Out of 13 films with (100) faces, I looked for one with an ionisation energy of 5.904 eV, within 0.100 eV. Each candidate was calculated in turn using r2SCAN+rVV10 in the unnamed code.

The following table shows the band gap of each candidate, which was obtained in earlier calculations.

```
candidate           crystal structure    film  band gap (eV)
LaZnPO(100)                    P4/nmm  12.0 Å          1.387
ThHfSi2O8(100)                  I-4m2   6.9 Å          4.554
BaSrCa2Sb2O(100)                 I4mm   9.6 Å          0.414
Ca2PtO4(100)                     Pbam   5.7 Å          0.500
Cu2GeSe2S(100)                 Cmc2_1  11.5 Å          0.721
GaAg2BS4(100)                     I-4  11.0 Å          1.439
Ga3As2P(100)                    I-4m2   8.0 Å          1.270
In3SbAsP(100)                    Imm2   8.7 Å          0.907
ZrO2(100)                      Pca2_1  13.3 Å          4.020
PbSe2(100)                     I4/mcm  12.8 Å          0.229
InHO2(100)                     Pmn2_1  10.0 Å          2.215
Na3LiAgBr2Cl3(100)               Imm2   7.9 Å          2.868
KLaTi2O6(100)                   I-42m   5.5 Å          3.498
```

In earlier results for films with (100) faces, the band gap and the ionisation energy mostly rise together, with a larger band gap going with a higher ionisation energy, and this guided the choice. The first candidate is In3SbAsP(100), and its ionisation energy comes out as 4.906 eV. Since the result is too low, I moved to InHO2(100), whose band gap is larger at 2.215 eV, and this gives 6.734 eV. Based on a straight line through the last two results, the band gap needed is about 1.621 eV. The closest remaining candidate is GaAg2BS4(100) (1.439 eV), giving 5.899 eV. Since this is within the tolerance, the search ended here with the crystal that was being looked for, having needed three runs.